### How I found the pressure for a chosen mean nearest-neighbour distance in CoNi4Si10 (I4/m)

The question is at which pressure the mean nearest-neighbour distance of CoNi4Si10 (I4/m) reaches 2.2600 Å, within 0.0020 Å. I answered it with LDA calculations in VASP 6.6.1. Runs are only possible at 0, 2.5, 5 and 10 GPa, so I'll stick to those.

First I tried 0 GPa. That gives 2.2974 Å. At this point the value is too high. Since pressure usually brings the atoms closer together, I moved to 5 GPa, which gave 2.2771 Å.

From a linear estimate on the last two runs, the target should be at about 9.2 GPa. I went with 10 GPa, the nearest option, and it gives 2.2590 Å. That falls inside the tolerance, and the search took three runs in total.